**Search for the biaxial strain in the (110) plane at which LaPd3Se4 (Pm-3n) reaches a target volume per atom**

The biaxial strain in the (110) plane at which the volume per atom of LaPd3Se4 (Pm-3n) equals 22.25 Å³ within 0.03 Å³ is sought. Calculations are carried out with PET-MAD-S 1.6 in UPET 0.3.1. Only the settings -1.5, -0.75, 0, +0.75 and +1.5 % are available for runs.

A first calculation at 0 % yields 22.00 Å³. The value obtained so far is too low. Since stretching a crystal usually gives it more volume, the next run is made with +1.5 %, which gives 22.26 Å³. With this result inside the tolerance, the search is complete after two runs. An exact value of 22.25 Å³ is expected at roughly +1.442 %, as estimated by interpolation between runs.